### Finding a suitable electron affinity among sheets that contain tin

One by one, 11 sheets that contain tin are calculated with PBE+D3(BJ) in the unnamed plane-wave code, with the goal of finding an electron affinity of 3.965 eV within 0.100 eV. For each candidate, the table below lists the mean nearest-neighbour distance obtained in earlier calculations.

<table>
<tr><th>candidate</th><th>form</th><th>mean nearest-neighbour distance (Å)</th></tr>
<tr><td>TiPtSnSe6</td><td>2 layers</td><td>2.55</td></tr>
<tr><td>SnSeS</td><td>single layer</td><td>2.63</td></tr>
<tr><td>Sn2SeS3</td><td>3 layers</td><td>2.61</td></tr>
<tr><td>ZnSn2O3</td><td>single layer</td><td>2.10</td></tr>
<tr><td>HfSn2SeS5</td><td>single layer</td><td>2.57</td></tr>
<tr><td>Zr3SnS8</td><td>single layer</td><td>2.57</td></tr>
<tr><td>SnO</td><td>5 layers</td><td>2.24</td></tr>
<tr><td>TiSnS4</td><td>single layer</td><td>2.47</td></tr>
<tr><td>MgSn2O3</td><td>2 layers</td><td>2.11</td></tr>
<tr><td>SnSe2</td><td>2 layers</td><td>2.73</td></tr>
<tr><td>Sn2PbO3</td><td>2 layers</td><td>2.22</td></tr>
</table>

Within sheets that contain tin, earlier results link a larger mean nearest-neighbour distance to a larger electron affinity in most cases, which offers a guide for the search.

For TiPtSnSe6, the first candidate, the calculated electron affinity is 4.862 eV. This is too high, so a crystal with a smaller mean nearest-neighbour distance is chosen next: SnO, with a mean nearest-neighbour distance of 2.24 Å. It gives 3.981 eV. The search thus ends with this crystal, which matches the target of 3.965 eV within the tolerance. In total it took two runs.